Number of layers as a route to a target electron affinity in WTe2 (P6_3/mmc)

The question here is the number of layers at which WTe2 (P6_3/mmc) attains an electron affinity of 3.96 eV, within 0.01 eV, and it is answered by calculations with LDA in Quantum ESPRESSO. Structural relaxation preceded these calculations and was done with rev-vdW-DF2. Runs could be performed at 1, 2, 3 and 4 layers and at no other settings.

A first calculation at 1 layer gives 3.79 eV. With the first run placed at the extreme end of the range and its result too low, the search could only move in one direction. 3 layers was therefore tried next, giving 3.96 eV. So 3 layers is the answer, with a value of 3.96 eV, found after two runs.